Target: a shear modulus of 15.77 GPa ± 2.00 GPa, sought among 10 crystals of space group R3m that contain lead. Each candidate is a separate MACE-MPA-0 calculation in MACE 0.3.16.

Values of formation energy from earlier calculations are listed for every candidate below.

<table>
<tr><th>candidate</th><th>formation energy (eV/atom)</th></tr>
<tr><td>Mg2Pb3SeS4</td><td>-0.828</td></tr>
<tr><td>Zr3Hf2Pb5O15</td><td>-2.649</td></tr>
<tr><td>ZrHfPb2O6</td><td>-2.664</td></tr>
<tr><td>SiSn2Pb7</td><td>0.288</td></tr>
<tr><td>Li4GaAu2Pb</td><td>-0.458</td></tr>
<tr><td>Cd2Pb3SeS4</td><td>-0.520</td></tr>
<tr><td>In4SiPb</td><td>0.177</td></tr>
<tr><td>Si4Ge5Pb</td><td>0.110</td></tr>
<tr><td>PtPbTeS</td><td>-0.220</td></tr>
<tr><td>Ge5Sn4Pb</td><td>0.100</td></tr>
</table>

Earlier results for crystals of space group R3m that contain lead show that those with a higher formation energy mostly have a lower shear modulus, and this guided the choice of candidates. ZrHfPb2O6 is calculated first and gives 57.28 GPa. As the result exceeds the target, the next candidate has a higher formation energy. PtPbTeS (-0.220 eV/atom) yields 9.49 GPa. On a linear estimate the target corresponds to a formation energy of about -0.541 eV/atom. Among those left, Cd2Pb3SeS4 lies closest with -0.520 eV/atom. Its result is 17.52 GPa. This crystal is therefore the one sought, and the search ends here.